The aim is to identify, among 11 crystals of four elements, one with a band gap of 3.213 eV within 0.200 eV. The candidates are calculated one after the other with GLLB-SC in GPAW. The geometries had been obtained in advance by relaxation with r2SCAN.

Values of the mean atomic mass, known beforehand for every candidate, are collected in the following table.

\begin{tabular}{lr}
\hline
candidate & mean atomic mass (u) \\
\hline
Tl3AsSeS2 (Cm) & 118.7 \\
AlGa2InAs4 (Amm2) & 72.6 \\
MgZnSeS (P3m1) & 50.2 \\
MgCdSeS (P3m1) & 61.9 \\
ZnCdTeSe (R3m) & 96.1 \\
CaZnSi2O6 (C2/c) & 25.8 \\
ZrBN2Cl (I-4m2) & 33.1 \\
MgSc4ZnO8 (F-43m) & 28.4 \\
ScGa2InO6 (R3) & 39.5 \\
Ge2As2Te3S2 (Cm) & 82.4 \\
MgVAsO6 (Cm) & 27.4 \\
\hline
\end{tabular}

The choice is guided by a trend seen in earlier results for crystals of four elements: among them, a higher mean atomic mass mostly goes with a smaller band gap.

1. A value of 4.759 eV results for ZrBN2Cl, the first candidate.
2. The value is too high. The next candidate is therefore MgZnSeS, whose mean atomic mass is higher, at 50.2 u, and for which 3.391 eV is obtained.

The target of 3.213 eV is met within the tolerance, and the search among the crystals ends here.